Among 9 films that contain scandium, one is sought whose band gap lies within 0.05 eV of 0.51 eV. The band gap is obtained candidate by candidate from PBEsol calculations in the unnamed plane-wave code. Earlier calculations give the mean nearest-neighbour distance of every candidate, as set out in the following table.

```
candidate             crystal structure                    film  mean nearest-neighbour distance (Å)
YSc4InN6(110)                         –  9 Å, In at the surface                               2.2145
ScInTe2(11-20)                     R-3m                  10.4 Å                               2.9235
Sc5Al5In10P4N16(010)                  –   8 Å, P at the surface                               2.0184
Sc2GeTe3Se(010)                    Imm2                   5.8 Å                               2.6933
Y2ScGaN4(010)                        Cm                   6.5 Å                               2.0120
MgSc2GeO6(010)                   P2_1/c                   5.3 Å                               1.8902
Sc2BiP(11-20)                  P6_3/mmc                   3.8 Å                               2.6188
ScPd7As2(100)                    I4/mmm                   4.0 Å                               2.4817
YScInN3(110)                       I4mm                   9.4 Å                               2.2341
```

For films that contain scandium, earlier calculations indicate that the band gap is mostly smaller where the mean nearest-neighbour distance is larger. The selection of candidates follows this trend.

ScInTe2(11-20) is taken first. Its band gap is 0.00 eV. With the result below the target, Sc2GeTe3Se(010) follows, having a mean nearest-neighbour distance of 2.6933 Å, which is smaller. Its result is 0.41 eV. The straight line through the two most recent results meets the target at a mean nearest-neighbour distance of about 2.6372 Å. Nearest of the rest is Sc2BiP(11-20), at 2.6188 Å, with a result of 0.53 eV. That result is within the tolerance, and this crystal is therefore the one sought.